This section follows a search among 10 crystals of space group R3m that contain bromine for a density of states near the Fermi level of 0.52 states/eV per atom, within 0.03 states/eV per atom, in which the candidates are calculated one at a time with PBEsol in VASP. The table below gives the volume per atom of every candidate, taken from earlier calculations.

```
candidate  volume per atom (Å³)
ZnCoAsBr                  19.52
MnAgBr2                   24.36
K2WI3Br3                  34.28
GaAuBrN                   17.41
AuSbAsBr                  24.48
Cs2WI3Br3                 36.66
AgHgBr2                   32.64
NiAgPBr                   17.75
KTiPBr                    23.45
NaTiBrN                   15.80
```

In earlier results for crystals of space group R3m that contain bromine, the volume per atom and the density of states near the Fermi level have mostly risen together, so that a larger volume per atom points to a higher density of states near the Fermi level. This serves as a guide for the search.

1. A first calculation, for Cs2WI3Br3, gives 1.14 states/eV per atom.
2. Being too high, this points towards a smaller volume per atom. The candidate ZnCoAsBr, with a volume per atom of 19.52 Å³, gives 0.36 states/eV per atom.
3. Joining the last two results by a straight line suggests a volume per atom of about 23.04 Å³ for the target. Among the crystals not yet calculated, KTiPBr, with 23.45 Å³, lies nearest, and its result is 0.50 states/eV per atom.

With this value inside the tolerance, the crystal in question has been found.